# Band gap among crystals of space group R-3m

To find which of 13 crystals of space group R-3m came to a band gap of 2.42 eV, within 0.09 eV, candidates were calculated singly in CP2K 2026.2 with PBE+D3(BJ).

The formation energy of each candidate, known from earlier calculations, was as follows.

```
candidate	formation energy (eV/atom)
LiSbO2	-1.26
K5CuSb2	-0.35
NaIn	-0.07
Bi2Te3	-0.25
RbIF2	-1.94
K2Sn2O3	-1.44
RbBiO2	-1.32
Hg2PBr	-0.05
InAgS2	-0.49
Sr2BrN	-1.49
Ca2Hg3Ge	-0.37
LiAsO2	-1.26
NaIF2	-1.75
```

The search was guided by a trend seen earlier for crystals of space group R-3m: where the formation energy was higher, the band gap was mostly smaller.

1. LiSbO2 was calculated first. Its band gap was 0.62 eV.
2. The result was too low, so a crystal with a lower formation energy was taken next: RbIF2, whose formation energy is -1.94 eV/atom. It gave 2.40 eV.

This crystal matched the target of 2.42 eV, and the search was ended after two runs.